**SrZn2Ge2 (I4/mmm): setting the lattice parameter a by pressure**

For SrZn2Ge2 (I4/mmm), the lattice parameter a depends on pressure. Which value gives 4.3510 Å, within 0.0020 Å? r2SCAN calculations in GPAW decide. For this search, the available settings are 0, 0.5, 1 and 1.5 GPa. Values in between cannot be calculated.

First try: 0 GPa. This gives 4.3846 Å. Here the result is too high. It is known that pressure usually shortens the lattice parameters. Following this, we try 1 GPa. It yields 4.3625 Å. A straight line through the last two runs reaches the target near 1.52 GPa. The closest available setting is 1.5 GPa. It gives 4.3521 Å. Close enough. The target of 4.3510 Å is reached, and the search ends after three runs.